# Controlling the lattice parameter a of SiC (zinc blende) by share of Si replaced by Sn

Calculations with PBE in VASP 6.6.1 serve to find the share of Si replaced by Sn that brings the lattice parameter a of SiC (zinc blende) to 4.53 Å, to within 0.04 Å. Calculations are available only at 0, 25, 50, 75 and 100 %, so the answer must be chosen from these settings.

A first calculation at 75 % yields 4.90 Å.

With the value above the target and no slope available from one run, a second run is made at 100 %, giving 5.09 Å.

From a linear estimate based on the last two runs, the target should lie near 26 %. The run at 25 %, the nearest available setting, gives 4.55 Å.

This meets the target of 4.53 Å within the tolerance, and no further runs are needed.